Goal: the biaxial strain in the (0001) plane at which the density of TiCo6Mo (P-6m2) reaches 8.737 g/cm³, within 0.030 g/cm³. Calculations with MACE-MPA-0 in MACE answer this. Only the settings -2.4, -1.2, 0, +1.2 and +2.4 % are available for runs.

The first run, at 0 %, gives 8.867 g/cm³.

It is known that stretching a crystal usually lowers its density. With the value too high, the next setting is +1.2 %, and it gives 8.727 g/cm³. The result meets the target of 8.737 g/cm³ within tolerance, and the search is complete.